For TaSiSnC (P3m1), the aim is a density of 9.440 g/cm³, within 0.050 g/cm³. The question is what pressure gets there, and PBEsol calculations in VASP answer it. Runs are possible at 0, 5, 10, 15 and 20 GPa, and at no other settings.

At 0 GPa, the starting point, the result is 8.580 g/cm³. The result so far is too low, and physics points the way: pressure raises the density. Moving accordingly to 5 GPa gives 8.879 g/cm³. A linear estimate puts the target at about 14.4 GPa. With 15 GPa as the closest available setting, the calculation returns 9.406 g/cm³. That is within the tolerance, so the search ends after three runs.